At which biaxial strain in the (001) plane does the density of MgTaNbO6 (P4_2nm) come to 6.163 g/cm³, within 0.010 g/cm³? We run PBEsol calculations in CP2K to find out. We restrict the search to 0, +0.75, +1.5 and +2.25 %, since the setup allows runs at these settings only.

At +0.75 %, the first calculation yields 6.267 g/cm³. The result so far is too high. Since stretching a crystal usually lowers its density, the search moves to +2.25 %, which gives 6.136 g/cm³.

We now know the target lies between +0.75 % and +2.25 %. A run at +1.5 %, in between, gives 6.202 g/cm³. The target of 6.163 g/cm³ lies between the results for +1.5 % and +2.25 %, two neighbouring settings, but neither result falls within the tolerance. The closest is +2.25 %, with 6.136 g/cm³. A straight line between the two results reaches the target at about +1.94 %.